The question here is at which biaxial strain in the (0001) plane the volume per atom of Bi2TeI (R-3m) reaches 35.88 Å³, within 0.03 Å³. We answer it with calculations using CHGNet 0.3.0+D3(BJ) in the chgnet package. Calculations are available only at the following settings: -1.5, -0.75, 0, +0.75 and +1.5 %.

The first run, at −1.5 %, gives 35.44 Å³. Given that the value is too low and that stretching a crystal usually gives it more volume, the appropriate next setting is 0 %. It yields 35.81 Å³. The value moved toward the target, though not far enough. A run further on, at +0.75 %, gives 35.94 Å³. Neither 0 % nor +0.75 %, which are adjacent settings, gives a result within the tolerance, although 35.88 Å³ falls between their results. Of the two, +0.75 % is closer, with 35.94 Å³. A linear estimate places the crossing at about +0.40 %.